**Screening crystals that contain sulfur for a specified Young's modulus**

Sought: one of 9 crystals that contain sulfur with a Young's modulus of 62.97 GPa, within 1.00 GPa. Candidates are calculated one at a time with Stillinger-Weber in LAMMPS. Earlier calculations provide the volume per atom listed below for each candidate.

<table>
<tr><th>candidate</th><th>volume per atom (Å³)</th></tr>
<tr><td>ZnCd8Hg3Se10S2 (P1)</td><td>26.9</td></tr>
<tr><td>Cd6SeS5 (P3m1)</td><td>25.3</td></tr>
<tr><td>Zn4CdTe2Se2S (Cm)</td><td>25.4</td></tr>
<tr><td>ZnHg2SeS2 (Imm2)</td><td>24.3</td></tr>
<tr><td>Cd10Te8SeS (Pm)</td><td>32.3</td></tr>
<tr><td>Hg3SeS2 (P31m)</td><td>26.1</td></tr>
<tr><td>Zn3HgSe2S2 (Pmm2)</td><td>22.6</td></tr>
<tr><td>Hg2TeS (R3m)</td><td>29.0</td></tr>
<tr><td>Zn3CdHg2S6 (Cm)</td><td>22.3</td></tr>
</table>

Among crystals that contain sulfur, those with a larger volume per atom have mostly had a lower Young's modulus in earlier results, and the search uses this. The first candidate is Hg2TeS, with a Young's modulus of 43.81 GPa. The result lies below the target, so Zn4CdTe2Se2S is tried next, as its volume per atom is smaller (25.4 Å³). It gives 84.35 GPa. Drawing a straight line through the two most recent results points to a volume per atom of roughly 27.3 Å³. Among the candidates left, ZnCd8Hg3Se10S2 lies closest, at 26.9 Å³, and its calculation returned 74.55 GPa. No candidate was found for the target of 62.97 GPa. The expected volume per atom lies between 26.9 Å³ and 29.0 Å³, as set by the results and the search rule, and no untried candidate has a value there. ZnCd8Hg3Se10S2 came closest, with 74.55 GPa.